## Searching crystals that contain yttrium for a given effective hole mass

The question is which of 9 crystals that contain yttrium has an effective hole mass of 0.483 mₑ, within 0.030 mₑ. To answer it, the effective hole mass is calculated with PBE in ABINIT, one candidate after the other.

The minimum direct gap of each candidate is known from earlier calculations and is listed below.

| candidate | structure | minimum direct gap (eV) |
|---|---|---|
| YTaO4 | Cmmm | 2.78 |
| LiYTeO | P3m1 | 0.66 |
| Y2O3 | P-3m1 | 4.45 |
| Y6ScGaN8 | C2/m | 0.68 |
| YScAl2O6 | P-3m1 | 4.11 |
| Y5GaN6 | P3m1 | 0.88 |
| YScAlInN4 | Cm | 1.63 |
| YAgO2 | R-3m | 2.17 |
| YSc2AlN4 | Cm | 1.36 |

Among crystals that contain yttrium, a larger minimum direct gap mostly goes with a larger effective hole mass, according to earlier results. The search uses this to choose the next candidate.

1. Calculating Y5GaN6 first gives an effective hole mass of 0.295 mₑ.
2. Too low. A larger minimum direct gap should help, so YSc2AlN4 (1.36 eV) comes next and yields 0.485 mₑ.

This crystal meets the target within the tolerance, which ends the search after two runs.